**Finding the biaxial strain in the (0001) plane at which Ta3ReS8 (P-6m2) reaches a target mean nearest-neighbour distance**

The aim is to find the biaxial strain in the (0001) plane at which Ta3ReS8 (P-6m2) has a mean nearest-neighbour distance of 2.465 Å, to within 0.002 Å. The runs use rev-vdW-DF2 in Quantum ESPRESSO. Only a fixed set of settings can be run here: 0, +1.5, +3 and +4.5 %.

We start at 0 % and get 2.453 Å.

We are too low at the moment. Since stretching a crystal usually moves its atoms apart, +1.5 % is the sensible next step. It comes out at 2.465 Å. Good enough. The search is finished.